Target minimum direct gap for MgSiO3 (R-3) through adjustment of the biaxial strain in the (0001) plane

Using WC in FLEUR MaX-R8.1, we look for the biaxial strain in the (0001) plane at which the minimum direct gap of MgSiO3 (R-3) equals 6.6 eV to within 0.1 eV. All structures used here were first relaxed with r2SCAN. The choice is limited to -3, -1.5, 0, +1.5 and +3 %. Runs at other settings are not possible.

The first run, at +3 %, gives 5.3 eV. Since the first run, at the very edge of the range, fell short of the target, the search could only move one way. The run at +1.5 % followed and returned 5.8 eV. A linear estimate from the last two runs puts the target near -0.9 %. We run at -1.5 %, the closest setting available, and get 6.6 eV. Since this is within the tolerance, we stop here.